One of 13 crystals that contain nitrogen with a minimum direct gap of 0.513 eV, within a tolerance of 0.100 eV, is sought. The candidates are calculated in turn with PBE+D3(BJ), using CP2K 2026.2. The geometries had been obtained in advance by relaxation with PBEsol. The following table gives the mean atomic mass of the candidates, which is available before any calculation is made.

```
candidate,mean atomic mass (u)
Ba2ZnN2 (I4/mmm),73.61
Sn3N4 (P31c),58.88
Al2Ga3InN6 (Cm),38.50
GaAlN2 (Pmc2_1),31.18
MgSiN2 (I-42d),20.10
Al6GaInN8 (Pm),28.66
AlBN2 (P3m1),16.45
Al2B3N5 (C2),15.64
Ga2InN3 (Cm),49.38
AlB2N3 (I-4m2),15.10
ZnGeN2 (Pna2_1),41.51
Si2GeN4 (Cc),26.40
Al2Ga2PN3 (Pm),33.30
```

In earlier results for crystals that contain nitrogen, the minimum direct gap mostly falls as the mean atomic mass rises, a higher mean atomic mass going with a smaller minimum direct gap. This trend guides the selection.

As the first candidate, Al2Ga3InN6 is taken. Its minimum direct gap comes out as 1.780 eV. To lower the result, a crystal with a higher mean atomic mass is required, and Ga2InN3, with 49.38 u, is selected. It gives 0.764 eV. A straight line through the last two points meets the target at a mean atomic mass of about 52.07 u. The candidate nearest to this among those left is Sn3N4 (58.88 u), which gives 0.523 eV. With this, the crystal that was sought has been found.